Calculations with rev-vdW-DF2 in VASP 6.6.1 are used to answer one question: at which strain along [110] under uniaxial stress does BiFeO3 (P4mm) reach a band gap of 0.51 eV, within 0.01 eV? Runs can only be made at -1.2, 0, +1.2 and +2.4 %.

At 0 %, the starting point, the value comes out as 0.43 eV. The result is too low, but one point alone does not show the direction. A second run at +2.4 % gives 0.51 eV. This meets the target of 0.51 eV within the tolerance. The search took two runs.